Search among 9 crystals that contain cadmium for an effective hole mass of 0.978 mₑ, within 0.010 mₑ. Each effective hole mass is calculated separately, with GLLB-SC in GPAW. The crystal structures were relaxed beforehand with a different method, r2SCAN.

We start from known values. Earlier calculations give the following minimum direct gap for the candidates:

| candidate | structure | minimum direct gap (eV) |
|---|---|---|
| Mg3Zn3Cd2Te8 | Cmm2 | 2.45 |
| ZnCd3S4 | Pm | 2.51 |
| Ba2CdSe2F2 | P-4m2 | 3.53 |
| Cd4TeSe2S | P3m1 | 0.59 |
| ZnCd3Te4 | Cm | 1.36 |
| ZnCd5S6 | Cm | 2.40 |
| BeCdSeS | Pmm2 | 2.76 |
| Zn2CdTe3 | C222_1 | 1.66 |
| Zn2CdHgTe4 | Cm | 0.83 |

Earlier data on crystals that contain cadmium help here. Those with a larger minimum direct gap tend to have a larger effective hole mass. So the minimum direct gap points to the next candidate. The search begins with Mg3Zn3Cd2Te8, whose effective hole mass is 0.329 mₑ. Too low. Next comes a crystal with a larger minimum direct gap, Ba2CdSe2F2 (3.53 eV). Result: 0.984 mₑ. That is close enough to 0.978 mₑ. This crystal is the answer.